We looked for a crystal among 12 crystals that contain aluminium whose formation energy is −3.3831 eV/atom, with a tolerance of 0.1000 eV/atom. Each candidate was calculated in turn with LDA in Quantum ESPRESSO 7.5.

The table below lists the volume per atom of each candidate, taken from earlier calculations.

```
candidate,structure,volume per atom (Å³)
Al2O3,R-3,8.8
AlGaB3P3N2,Cm,11.7
Nb3AlCu2,P4/mmm,14.7
Y6AlGaC2,Fm-3m,21.8
V3Al3N8,P-6,12.1
AlCu2BSe4,I-4,18.3
Al3In,Cu3Au type,18.2
Al3GaTe4,I-42m,25.4
LaYAl2O6,R32,10.2
LaAl6,Pm-3m,30.2
AlGaSbP,P3m1,23.6
AlCuAgPt,P4/mmm,13.8
```

Our choice was guided by earlier results for crystals that contain aluminium, where those with a larger volume per atom mostly also have a higher formation energy.

First we calculated AlGaB3P3N2: −0.3742 eV/atom. This is higher than we want, so we went to Al2O3, whose volume per atom of 8.8 Å³ is smaller. We get −3.3501 eV/atom. So the answer is Al2O3, with a value of −3.3501 eV/atom. Getting there took two runs.